A formation energy of -0.242 eV/atom, within 0.008 eV/atom, is sought among 9 crystals that contain phosphorus, calculating the candidates one by one with PBE in ABINIT 10.8.3.

Each candidate's mean atomic mass, known beforehand, is given below.

```
candidate      structure  mean atomic mass (u)
Ga4B3P7               Cm                  37.7
Al2InP2N           I-4m2                  40.8
Al3Ga3Sb3As2P       P31c                  69.7
GaIn3As2P2           R3m                  78.2
GaOs2P              P2_1                 120.3
ReP3                Pnma                  69.8
Al5Ga3As7P            Cm                  56.2
AlInAsP             Pmm2                  61.9
Ga5Sb2AsP2            P1                  72.9
```

Since earlier results for crystals that contain phosphorus mostly pair a higher mean atomic mass with a higher formation energy, the search is steered accordingly.

The calculation for Al3Ga3Sb3As2P, taken first, yields -0.271 eV/atom.

This result is too low, so a crystal with a higher mean atomic mass is taken next: Ga5Sb2AsP2, with a mean atomic mass of 72.9 u. It gives -0.276 eV/atom.

Contrary to the rule of thumb, Ga5Sb2AsP2 lies further from the target, which shows that the mean atomic mass does not decide alone. The search continues. Since the result is too low, GaIn3As2P2 is taken next, with its higher mean atomic mass of 78.2 u. It gives -0.238 eV/atom.

This crystal matches the target, and the search ends here.